At which biaxial strain in the (0001) plane does the band gap of Li2TaNbO6 (R3) reach 3.41 eV, within 0.01 eV? Calculations with PBEsol in GPAW answer this. Geometries come from a prior relaxation with PBE. The accessible settings are limited to -2, -1, 0, +1 and +2 %.

At 0 %, the first result is 3.45 eV.
Too high, with no direction known from one run. A second run at -1 % gives 3.47 eV.
A straight line through the last two runs reaches the target at about +2.0 %. The nearest available setting, +2 %, gives 3.41 eV.
The target 3.41 eV is met within the tolerance, which ends the search after three runs.